The aim is a crystal with a band gap of 2.298 eV, within 0.100 eV, chosen from 11 crystals of four elements. Candidates are calculated one by one with revPBE in SIESTA 5.4.2. The geometries used here come from an earlier relaxation with PBEsol, which is a different method.

What I have to start with is the mean atomic mass of each candidate, listed below.

```
candidate    structure  mean atomic mass (u)
MgTi2Se2S2        C2/m                    49
BaCaHf2O6       P4/mmm                    63
Zn2Hg3Te4Se        R3m                   132
NaLiTa2O6           R3                    49
TiSi4GeN8        F-43m                    25
TaWMoP3           P3m1                    92
Na2TaNbO6           R3                    42
Lu6ZnInC2       P4/mmm                   125
TaPb2AsO6         Amm2                    77
ScAlInN3          P3m1                    38
ZrTiPb2O6         Amm2                    65
```

For crystals of four elements, I know from earlier results that the band gap mostly falls as the mean atomic mass rises. Where I need a smaller band gap, I pick a candidate whose mean atomic mass is higher. The first candidate is BaCaHf2O6. It gives 3.683 eV. Since the value lies above the target, I choose a crystal with a higher mean atomic mass. This is TaWMoP3 (92 u), which gives 0.000 eV. A straight line through the last two results puts the target at a mean atomic mass of about 74 u. Of the crystals left, TaPb2AsO6 comes nearest, at 77 u, and it gives 0.885 eV. Since the value lies below the target, I choose a crystal with a lower mean atomic mass. This is ZrTiPb2O6 (65 u), which gives 2.247 eV. The result lies within the tolerance of the target, which makes this the crystal I wanted.